## Matching a target maximum zone-centre phonon frequency without LO shift within crystals that contain bismuth

Which of 11 crystals that contain bismuth has a maximum zone-centre phonon frequency without LO shift of 158.91 cm⁻¹, within 20.00 cm⁻¹? You calculate the maximum zone-centre phonon frequency without LO shift for one candidate at a time with PBEsol in VASP 6.6.1.

Earlier calculations give the bulk modulus for every candidate. We collect these values in the following table.

| candidate | structure | bulk modulus (GPa) |
|---|---|---|
| ScInBi2O6 | R-3 | 98 |
| CsNa2Bi | Heusler | 17 |
| Sr3BiN | Pm-3m | 48 |
| BiSb3Te4Se2 | Cm | 34 |
| AlInBiP | P3m1 | 52 |
| KNa2Bi | Heusler | 18 |
| RbBiS2 | R-3m | 42 |
| LiBiTe2 | R-3m | 34 |
| CsBiTe2 | R-3m | 27 |
| LiBiO3 | R-3 | 66 |
| B3BiSbAs | P3m1 | 104 |

We pick candidates with a simple rule that holds for crystals that contain bismuth: a higher bulk modulus usually comes with a higher maximum zone-centre phonon frequency without LO shift.

1. For ScInBi2O6, the first candidate, you obtain 636.12 cm⁻¹.
2. Since the value exceeds the target, CsBiTe2 comes next, with a lower bulk modulus of 27 GPa. It gives 127.07 cm⁻¹.
3. That is too low, so the next candidate has a higher bulk modulus: BiSb3Te4Se2, with 34 GPa. It gives 174.02 cm⁻¹.

The value is close enough to 158.91 cm⁻¹, so this crystal is the answer.